Finding the right bulk modulus among crystals that contain lead

Here the search runs over 8 crystals that contain lead: the aim is a bulk modulus of 85 GPa, within 2 GPa, and each candidate is calculated on its own with PET-OMat-S in UPET.

The table that follows sets out the mean nearest-neighbour distance for each candidate, taken from earlier calculations.

| candidate | mean nearest-neighbour distance (Å) |
|---|---|
| Si2PbN4 (P2_1/m) | 1.79 |
| ZnPbSbP (Pmm2) | 2.56 |
| Ca2PbN2 (I4/mmm) | 2.32 |
| YMgAuPb (F-43m) | 3.13 |
| Ca2Pb3Sb3 (P-4m2) | 3.40 |
| CaMnPb (P4/nmm) | 3.02 |
| Ge5Pb (C2/m) | 2.55 |
| CuPbP2 (I-42d) | 2.37 |

For crystals that contain lead, past results indicate that the mean nearest-neighbour distance and the bulk modulus tend to move in opposite directions. A larger mean nearest-neighbour distance therefore points to a lower bulk modulus, which informs the next choice. The first candidate is CuPbP2, with a bulk modulus of 63 GPa. Too low, so we turn to a smaller mean nearest-neighbour distance, choosing Si2PbN4 (1.79 Å), which gives 157 GPa. Joining the last two results with a straight line gives a mean nearest-neighbour distance of about 2.23 Å for the target, and among the remaining crystals Ca2PbN2 (2.32 Å) lies nearest. Its result is 80 GPa. That brings the search to a close, empty-handed. Both the rule used to pick candidates and the results in hand indicate that the crystal sought would have a mean nearest-neighbour distance in the range from 1.79 Å to 2.32 Å. There is, though, no candidate yet to be tried within that range. Across all three runs, the nearest figure was 80 GPa, for Ca2PbN2.